At which biaxial strain in the (110) plane does the density of CdTe (zinc blende) come to 5.828 g/cm³, within 0.006 g/cm³? Calculations with Stillinger-Weber in LAMMPS 22 Jul 2025 answer the question. The data set contains runs at -1.5, -1, -0.5 and 0 % only.

We start at -1 % and obtain 5.863 g/cm³.

Because the value is too high and stretching a crystal usually lowers its density, the search chooses 0 % next. That run returns 5.788 g/cm³.

A straight line through the two latest runs hits the target at roughly -0.53 %. At -0.5 %, the nearest available setting, the result is 5.826 g/cm³.

That meets the target: at -0.5 %, the result is 5.826 g/cm³.